Calculations with r2SCAN in the unnamed plane-wave code are used to find the strain along [1-100] under uniaxial stress at which SiC (R3m) attains a mean nearest-neighbour distance of 1.892 Å, to within 0.001 Å. Runs can be carried out at -3, -1.5, 0, +1.5 and +3 %, and at no other setting.

The opening run is made at 0 % and gives 1.885 Å. Physical reasoning fixes the next step. The present value is too low, and stretching a crystal usually moves its atoms apart, so the search continues with +1.5 %, giving 1.889 Å. A straight line through the last two runs reaches the target at about +2.6 %. The nearest available setting is +3 %, which gives 1.892 Å. The target of 1.892 Å is thereby met within the tolerance, and the search ends after three runs.